Among 12 crystals of space group R3m that contain tellurium, we seek one whose density equals 4.53 g/cm³ within 0.10 g/cm³, evaluating the candidates one after another with PET-OMat-S in UPET.

The mean atomic mass is already known for every candidate and is listed in the table below.

| candidate | mean atomic mass (u) |
|---|---|
| Zn3CdTeS3 | 66.5 |
| Zn5TeSe2S2 | 67.7 |
| SrLi4TeC | 36.4 |
| MgCdTe2 | 98.0 |
| AsTe3 | 114.4 |
| Mg4ZnTe3S2 | 61.0 |
| ZnInAsTe | 95.7 |
| Cu5TeSe2S2 | 66.7 |
| Be4CdTeS4 | 40.4 |
| SrZnTeSe | 89.9 |
| InAuTe2 | 141.7 |
| Cd4Te3Se | 113.9 |

Since earlier results for crystals of space group R3m that contain tellurium show a higher mean atomic mass mostly accompanying a higher density, the search among them relied on this tendency. The search starts with InAuTe2, for which the density is 6.75 g/cm³. Since the result lies above the target, we turn to a crystal with a lower mean atomic mass, namely Zn5TeSe2S2 (67.7 u), which yields 4.81 g/cm³. The straight line through the last two points reaches the target at a mean atomic mass near 57.0 u, and Mg4ZnTe3S2, whose mean atomic mass of 61.0 u is closest among those left, yields 3.53 g/cm³. A linear estimate from the last two results places the target near a mean atomic mass of 66.2 u, so we take Zn3CdTeS3, the closest remaining candidate at 66.5 u, which yields 4.62 g/cm³. The search thus ends with this crystal as the one that was sought.